This section finds the pressure that gives GeSn (zinc blende) a maximum zone-centre phonon frequency without LO shift of 250.25 cm⁻¹, within 1.00 cm⁻¹. All runs used PET-OMat-S as implemented in UPET. Only 0, 1.5, 3, 4.5 and 6 GPa are available as settings for the runs.

A first calculation at 0 GPa yields 221.21 cm⁻¹. An extreme setting was tried first. It gave a value that was too low, which left settings on one side only. The second run, with 3 GPa, gave 236.91 cm⁻¹. The linear estimate is 5.5 GPa. The nearest setting we can use is 6 GPa. It gives 249.82 cm⁻¹. The target was 250.25 cm⁻¹, and this result is within the tolerance. The search ended after three runs.